Which biaxial strain in the (001) plane gives Pd (fcc) a density of states near the Fermi level of 2.011 states/eV per atom, within 0.006 states/eV per atom? Runs with r2SCAN in VASP settle it. You can run the calculation at -3, -2, -1 and 0 %, but at no other setting.

A first calculation at -3 % yields 1.948 states/eV per atom.

An extreme setting was tried first. Its result falls short of the target, which leaves settings on one side only. Next: -2 %, with 2.010 states/eV per atom. That meets the target 2.011 states/eV per atom within the tolerance. Search complete after two runs.